For LiAuH2S2 (Pm), which pressure gives a change in volume per atom of -21.77 %, to within 0.80 %? Calculations with PBEsol, run in GPAW, will tell us. The runs are restricted to 3, 6, 9 and 12 GPa, and no other settings can be used.

The first run, at 3 GPa, gives -8.89 %. At the extreme setting the value is too high. With no setting further out to try, the search has to continue on the opposite side, and 6 GPa is the next candidate. Its result is -17.94 %. Not far enough yet, so the next run goes further, to 12 GPa. The result is -24.54 %. From a straight line through the two most recent points, the target lies near 9.5 GPa. At 9 GPa, the nearest available setting, the result is -21.62 %. This result is close enough to the target, so no further runs are needed.